Using PET-OMat-S in UPET, we search for the biaxial strain in the (001) plane that gives MgZnTeSe (Pmm2) a mean nearest-neighbour distance of 2.5938 Å, within 0.0006 Å. At settings other than 0, +0.5, +1 and +1.5 %, no runs could be done.

The first run, at +1.5 %, gives 2.6024 Å.

Up to this point the value was too high. It is known that stretching a crystal usually moves its atoms apart, so the search moved to +0.5 % and obtained 2.5941 Å.

The difference from the target is within the tolerance, and the search was complete after two runs.